A worked example: share of Ag replaced by Pd and the lattice parameter a of Ag (fcc)

The task is to find the share of Ag replaced by Pd at which Ag (fcc) has a lattice parameter a of 4.106 Å. A result within 0.001 Å counts. We use r2SCAN in VASP. The answer must come from the settings we can actually run. Those are 0, 3.7, 6.25 and 12.5 %, and only those.

We begin with a run at 6.25 %. It returns 4.092 Å.
That is too low. One run does not tell us which way to go. So we make a second run, at 0 %. It gives 4.106 Å.
That meets the tolerance. No further runs are needed.